The question: which of 13 crystals of four elements has a band gap of 2.2 eV, within 0.2 eV? We calculate the band gap with LDA in the unnamed plane-wave code, one candidate at a time.

The mean atomic mass is already known for every candidate, as listed below.

```
candidate    structure  mean atomic mass (u)
KHCO2             Cmcm                  16.8
SrLaAlO4          I4mm                  45.4
ZnCu2GeS4        I-42m                  49.2
SrLiAl3N4          P-1                  25.7
InGaZnO4           R3m                  44.8
Ba2CuO2Br         R-3m                  75.0
Zn3Sb4O6F6       I-43m                  47.0
LaTiO2N           Pmma                  46.6
Sr2TaNO3          Immm                  59.7
Mg3Si4H2O12        P-1                  18.1
YNi2B2C         I4/mmm                  40.0
Cs2NaAlF6         R-3m                  43.0
Cs2InAgCl6       Fm-3m                  70.1
```

Earlier results give a guide for crystals of four elements: when the mean atomic mass is higher, the band gap is mostly smaller.

First up is SrLiAl3N4, with a band gap of 2.8 eV.

Above the target, so we choose Cs2NaAlF6, whose mean atomic mass of 43.0 u is higher, and obtain 7.3 eV.

The rule of thumb fails for Cs2NaAlF6, whose result moves away from the target. The mean atomic mass is not everything, so the search goes on. Since the result is above the target, we pick Ba2CuO2Br, with a higher mean atomic mass of 75.0 u. Result: 2.2 eV.

That matches 2.2 eV within the tolerance, so this crystal is our answer.